### Finding the biaxial strain in the (010) plane that gives TiO2 (Pnma) a chosen volume per atom

Target: a volume per atom of 16.791 Å³ for TiO2 (Pnma), within 0.030 Å³. The setting to vary is the biaxial strain in the (010) plane. All runs use PBE in VASP. Settings are fixed in advance. They are -1, 0, +1 and +2 %, and runs are possible at these only.

The search starts at +2 %. The result is 17.448 Å³. So far the result is too high. Since stretching a crystal usually gives it more volume, the search moves to +1 %. That run gives 17.249 Å³.

The last two runs suggest, on a straight line, a setting of about -1.3 %. The nearest available one is -1 %. At -1 %, the value is 16.773 Å³. The target is met. The search ends here, after three runs.